This section seeks, among 11 films that contain aluminium, a crystal whose band gap equals 2.004 eV to within 0.050 eV, with each candidate calculated in turn using PBEsol as implemented in VASP. The mean nearest-neighbour distance of each candidate, known from earlier calculations, is listed in the following table.

| candidate | crystal structure | film | mean nearest-neighbour distance (Å) |
|---|---|---|---|
| AlGa2Sb2As(11-20) | P3m1 | 8.5 Å | 2.55 |
| Al4CoRu(11-20) | R-3m | 4.0 Å | 2.34 |
| Al2Cu(110) | antifluorite | 8.1 Å | 2.49 |
| Al2S3(0001) | R-3c | 5.4 Å | 2.24 |
| Sc3AlN4(11-20) | R-3m | 6.2 Å | 2.00 |
| Al5As4P(100) | I-4m2 | 8.0 Å | 2.41 |
| Sc3Al2N5(010) | Immm | 4.4 Å | 2.08 |
| Al5In2Cu7(11-20) | – | 10 Å, In at the surface | 2.51 |
| AlIn2SbP2(100) | Imm2 | 8.4 Å | 2.49 |
| MnAl2FeSn2(001) | P-4m2 | 12.0 Å | 2.55 |
| Al3Cu2Ir(100) | Cmmm | 8.4 Å | 2.54 |

Earlier results for films that contain aluminium show that those with a larger mean nearest-neighbour distance mostly have a smaller band gap, and this trend guides the choice of candidates.

The search begins with AlIn2SbP2(100), whose band gap comes out as 0.921 eV. Since this is too low, a crystal with a smaller mean nearest-neighbour distance is taken next: Al2S3(0001), with a mean nearest-neighbour distance of 2.24 Å, which gives 1.993 eV. This crystal thus meets the target of 2.004 eV, which concludes the search.